For MgO (wurtzite), I searched for the biaxial strain in the (0001) plane that brings the minimum optical phonon frequency to 202.6 cm⁻¹ ± 1.0 cm⁻¹. All runs used PBE in VASP. Only the settings 0, +0.75, +1.5 and +2.25 % are open to me for calculations.

Starting point: 0 %, result 186.8 cm⁻¹.
Because the first result was too low at the extreme setting, only one side of the range is left to search. I took +1.5 % next and obtained 202.6 cm⁻¹.
The result lies within the tolerance of the target, so no further runs are needed.